The pressure required for a prescribed lattice parameter a in SiC (P6_3mc)

Using GPAW 26.7.0 at the PBE level, I search for the pressure that brings the lattice parameter a of SiC (P6_3mc) to 3.063 Å, with a tolerance of 0.003 Å. For this question I was limited to 0, 4, 8 and 12 GPa.

At 0 GPa, the first calculation yields 3.099 Å. At this point my result was too high. It is known that pressure usually shortens the lattice parameters, so the next setting I chose was 4 GPa, and it yielded 3.080 Å. Drawing a straight line through the two most recent results, I place the target at about 7.6 GPa. The calculation at 8 GPa, the closest setting available, yields 3.063 Å. The result agrees with 3.063 Å within the tolerance, which concluded the search. In total I made three runs.